The question here is at which pressure the mean nearest-neighbour distance of TiMoCN (R3m) reaches 2.1023 Å, within 0.0010 Å, and we answer it with PET-MAD-S 1.6 calculations in UPET. The calculations can only be carried out at 0, 3, 6 and 9 GPa, so the answer has to come from among these settings.

At 0 GPa, the first calculation yields 2.1193 Å. Our current value is too high. Physics points the way here: pressure usually brings the atoms closer together. Following that, we moved to 6 GPa and obtained 2.1051 Å. That moved in the right direction without reaching the target, so we continue to 9 GPa and get 2.0985 Å. The search ends without a setting that meets the tolerance. The target of 2.1023 Å lies between the results for the neighbouring settings 6 GPa and 9 GPa, but neither comes close enough. The nearer of the two is 6 GPa, with 2.1051 Å, and a straight line between the two results reaches the target at about 7.3 GPa.